Finding the biaxial strain in the (0001) plane that gives GeSnTe2 (R-3m) a set volume per atom

The biaxial strain in the (0001) plane is sought at which the volume per atom of GeSnTe2 (R-3m) comes to 28.440 Å³ (tolerance 0.040 Å³). Method: LDA in CP2K 2026.2. Only the settings -0.8, 0, +0.8 and +1.6 % are available for runs.

The first run, at 0 %, gives 27.950 Å³. Because stretching a crystal usually gives it more volume, a value that is too low calls for +1.6 %. Result: 28.460 Å³. The result is close enough to 28.440 Å³, so the search is complete after two runs. By interpolation, exactly 28.440 Å³ corresponds to about +1.537 %.